### The volume per atom of CaCoSi2O6 (C2/c) as a function of the strain along [010] under uniaxial stress

Calculations with VASP, using PBEsol, are employed to determine the strain along [010] under uniaxial stress at which the volume per atom of CaCoSi2O6 (C2/c) equals 10.964 Å³ to within 0.010 Å³. Calculations are, however, available only at -2, -1, 0, +1 and +2 %, so the answer must be drawn from these settings alone.

At 0 %, the calculation yields 10.908 Å³.

+1 % is the setting taken next. The reasoning is straightforward: the value is at present too low, and stretching a crystal usually gives it more volume. At +1 % the calculation gives 10.958 Å³. The target of 10.964 Å³ is thereby met to within the tolerance, and the search stops here.